This memo records a search among 9 crystals of two elements for a minimum direct gap of 2.3 eV within 0.2 eV, calculating one candidate at a time with MGGAC in VASP. Structures: relaxed in advance with HSE06+D3, not with the method used for these values. Each candidate's mean atomic mass is available in advance, as listed:

| candidate | mean atomic mass (u) |
|---|---|
| CO2 (Pnma) | 14.67 |
| CO2 (Pbcn) | 14.67 |
| GaS (P6_3/mmc) | 50.89 |
| HgI (I4/mmm) | 163.75 |
| CS2 (Pbcn) | 25.38 |
| InS (P6_3/mmc) | 73.44 |
| TiS3 (P2_1/m) | 36.01 |
| Ga2Se5 (C2/m) | 76.33 |
| SF6 (Im-3m) | 20.86 |

Earlier results for crystals of two elements show that a higher mean atomic mass mostly goes with a smaller minimum direct gap. This guides the choice among crystals of two elements.

Candidate 1: SF6. Result: 8.1 eV. To bring the value down, a crystal with a higher mean atomic mass is taken: Ga2Se5, at 76.33 u. Its result is 2.3 eV. This crystal satisfies the requirement, so no further candidates are checked. Total: two runs.